Runs with LDA in CP2K determine the share of Si replaced by Sn at which SiGe (zinc blende) has a mean nearest-neighbour distance of 2.6034 Å, within 0.0100 Å. Runs are possible at 0, 25, 50, 75 and 100 % only.

At 50 %, the first calculation gives 2.4514 Å. That falls short of the target. To learn which way to go, a second run at 25 % follows and returns 2.4139 Å.

The last step went the wrong way, so the next run lies on the other side, at 100 %. It gives 2.6063 Å. The value falls within the tolerance of the target, which ends the search.